**Adjusting the biaxial strain in the (0001) plane to set the in-plane stress of ZnO (wurtzite)**

At which biaxial strain in the (0001) plane does the in-plane stress of ZnO (wurtzite) reach 2.852 GPa, within 0.300 GPa? We answer this with a series of MACE-MPA-0 calculations in MACE 0.3.16. Runs were possible at -1.5, -0.75, +0.75 and +1.5 % and at no other settings, which limits the question to these points.

The first run, at -1.5 %, gives -3.342 GPa.

The value so far was too low. Because more stretching needs more tensile stress, the next run used +0.75 %, which gave 1.565 GPa.

A straight line through the last two runs reaches the target at about +1.34 %. The nearest available setting is +1.5 %, which gives 3.039 GPa.

That is close enough to the target of 2.852 GPa, and the search is complete after three runs.